This memo tracks a search on TaNbV3Mn (R3m). The biaxial strain in the (0001) plane is varied until the strain normal to the plane is -1.906 % within 0.200 %. All runs use PBE in VASP 6.6.1. The calculations cover -2, -1, +1 and +2 %. No other settings are available.

First run, at +1 %: -1.013 %.

Current result: too high. From physics, a crystal that is stretched in a plane usually gets thinner across it. So the search moves to +2 %. Result: -2.032 %. The result is close enough to -1.906 %. The search ends here, after two runs.